Using LDA in the unnamed plane-wave code, I vary the thickness of a film with (10-10) faces until the mean nearest-neighbour distance of Pd2Si (P-62m) is 2.4105 Å to within 0.0020 Å. The settings open to me are 5.6, 11.1, 16.7 and 22.2 Å, and nothing else.

At 5.6 Å the result is 2.3719 Å. My starting point was already at the end of the range, and the result there was too low. That leaves only one direction to go, so the next run was 11.1 Å, which gave 2.3883 Å.

Closer, but not there yet. Going further in the same direction, 16.7 Å gives 2.4046 Å. Right direction, not far enough. Next is 22.2 Å, further on, which gives 2.4118 Å. Close enough to 2.4105 Å. Search done.